Finding the biaxial strain in the (10-10) plane that gives HfMoN2 (P-3m1) a chosen volume per atom

In this search, the setting that changes is the biaxial strain in the (10-10) plane, and the goal is a volume per atom of 10.975 Å³ for HfMoN2 (P-3m1), within 0.010 Å³. All runs use MACE-MPA-0 in MACE. It helps to keep in mind that the calculations cover just -3, -2, -1 and 0 %, and nothing beyond these settings.

A first calculation at 0 % yields 11.267 Å³. With the current result too high, physics offers a clear hint: stretching a crystal usually gives it more volume. Following that hint, the search moves to -1 %, which gives 11.161 Å³. Drawing a straight line through the two most recent results points to about -2.8 %. We take the closest setting, -3 %, and get 10.975 Å³. The value now falls within the accepted range around the target, so the search is complete after three runs.

Taken together, the runs described above look like this, listed in the order they were performed.

```
strain (%),volume per atom (Å³)
0,11.267
-1,11.161
-3,10.975
```